Target: a minimum direct gap of 3.64 eV ± 0.02 eV for Li3Sb (Fm-3m). Setting varied: biaxial strain in the (111) plane. Method: B3LYP, run in PySCF 2.15.1. Before these calculations, each structure was relaxed with PBE. Only the settings -2.4, -1.2, 0, +1.2 and +2.4 % are available for runs.

First run: +2.4 %, giving 3.05 eV. The value from the first run, taken at an end of the range, is too low. This leaves the settings on one side only, and 0 % comes next, giving 3.48 eV. By a straight line through the last two points, the target lies at about -0.9 %. -1.2 % is nearest and gives 3.60 eV. Since the last step fell short, the search goes on to -2.4 %, which gives 3.65 eV. The target 3.64 eV is met within the tolerance, and the search ends.